# Number of layers needed for a given band gap in WTe2 (P6_3/mmc)

At which number of layers does the band gap of WTe2 (P6_3/mmc) reach 1.320 eV, within 0.020 eV? Calculations with HSE06@PBE in GPAW 26.7.0 answer this. The crystal structures were relaxed beforehand with rev-vdW-DF2. The runs are limited to 1, 2, 3 and 4 layers.

The first run, at 1 layer, gives 1.657 eV. The first run at an extreme setting gave a value that was too high. This leaves settings on one side only. We therefore try 2 layers. The result is 1.431 eV.

That step helped, but not enough. We go on to 3 layers. There the value is 1.325 eV. The result lies within the tolerance. No further runs are needed.